Which strain along [0001] under uniaxial stress puts the band gap of InCuO2 (P6_3/mmc) at 0.28 eV, allowing 0.01 eV either way? Runs with PBEsol in VASP provide the answer. The calculations could be run only at 0, +1, +2 and +3 %.

At 0 %, the first calculation yields 0.34 eV.

Starting at one end of the range gave a value above the target. The search can now only go in one direction. It continues with +1 %. The result there is 0.28 eV. This result is close enough to the target of 0.28 eV. The search is over after two runs.